Searching crystals of space group P6_3/mmc that contain tungsten for a target volume per atom

Among 10 crystals of space group P6_3/mmc that contain tungsten, one with a volume per atom of 14.456 Å³, within 0.200 Å³, was searched for by calculating candidates one by one with r2SCAN in VASP. Known values of the mean atomic mass for all candidates are given in the following table.

<table>
<tr><th>candidate</th><th>mean atomic mass (u)</th></tr>
<tr><td>NbW2C3</td><td>82.77</td></tr>
<tr><td>Ir3W</td><td>190.12</td></tr>
<tr><td>WN2</td><td>70.62</td></tr>
<tr><td>AlW2C</td><td>101.67</td></tr>
<tr><td>WMoN2</td><td>76.95</td></tr>
<tr><td>ZnWN2</td><td>69.31</td></tr>
<tr><td>WP</td><td>107.41</td></tr>
<tr><td>W2GeC</td><td>113.08</td></tr>
<tr><td>WN</td><td>98.92</td></tr>
<tr><td>MgWN2</td><td>59.04</td></tr>
</table>

Among crystals of space group P6_3/mmc that contain tungsten, a higher mean atomic mass has mostly gone with a larger volume per atom in earlier results. The search was guided by this relation. Starting with W2GeC, we obtain a volume per atom of 13.354 Å³. With the value below the target, we turned to Ir3W, whose mean atomic mass is higher at 190.12 u, giving 14.528 Å³. This crystal is therefore the one sought, and the search ended after two runs.